Search for the biaxial strain in the (001) plane that gives Zn2BeHgTe4 (Pm) the wanted band gap

Calculations with PBEsol (GPAW 26.7.0) were used to establish which biaxial strain in the (001) plane brings the band gap of Zn2BeHgTe4 (Pm) to 0.693 eV, with a tolerance of 0.020 eV. Only the settings 0, +1.5, +3 and +4.5 % were accessible in the calculations.

The search begins at +4.5 %, where the result is 0.545 eV. The first run was made at one end of the available range, and its result was too low. Only settings on one side of it therefore remain, and the next run uses +1.5 %, which gives 0.824 eV. Joining the last two runs by a straight line gives an estimate of about +2.9 %, and the closest setting that can be used, +3 %, gives 0.703 eV. This lies within the tolerance, so the search ends here.